### Which strain along [010] under uniaxial stress gives Nb2W2As3P5 (Cm) the transverse strain we want

Take Nb2W2As3P5 (Cm). Which strain along [010] under uniaxial stress gives it a transverse strain of 0.42 %, to within 0.04 %? We'll find out by running PET-OMat-S in UPET 0.3.1. Runs are possible at -2, -1, +1 and +2 %. That's the full list.

Start with +2 %. It comes out at −0.40 %.

So far the value is too low. We know that a crystal that is stretched in one direction usually shrinks across it. So the next setting is −1 %. It gives 0.20 %.

A linear estimate from the last two runs says about −2.1 %. Closest available is −2 %. It gives 0.44 %.

That is close enough to 0.42 %. The search is done after three runs.